Of 9 crystals that contain phosphorus, which reaches a band gap of 2.302 eV (tolerance 0.090 eV)? Each candidate is calculated in turn with GLLB-SC in GPAW. Before these calculations, each structure was relaxed with PBEsol.

Listed below, the mean atomic mass of every candidate, known beforehand.

| candidate | mean atomic mass (u) |
|---|---|
| Al3Tl3SbAs2P3 (P31m) | 88 |
| Mg6P3BrCl2 (R32) | 32 |
| Al2GaP3 (I-4m2) | 36 |
| B6PN5 (R3) | 14 |
| RuP4 (P2_1/c) | 45 |
| Si2P2S (Cmc2_1) | 30 |
| MgGeP2 (I-42d) | 40 |
| Al4SbAs2P (I-4) | 51 |
| Ga5As3P2 (Imm2) | 64 |

For crystals that contain phosphorus, mean atomic mass and band gap have mostly moved in opposite directions in earlier results: a higher mean atomic mass, a smaller band gap. Candidates are picked accordingly.

Starting with Al4SbAs2P, the band gap comes out as 1.965 eV. A lower mean atomic mass should raise the result. Candidate RuP4 (45 u) gives 1.083 eV. Against the rule of thumb, RuP4 lands further from the target. The mean atomic mass alone does not decide the result. Being below the target, this result points to a crystal with a lower mean atomic mass. Si2P2S, whose mean atomic mass is 30 u, gives 2.267 eV. The target was 2.302 eV, and this crystal meets it. Search stopped after three runs.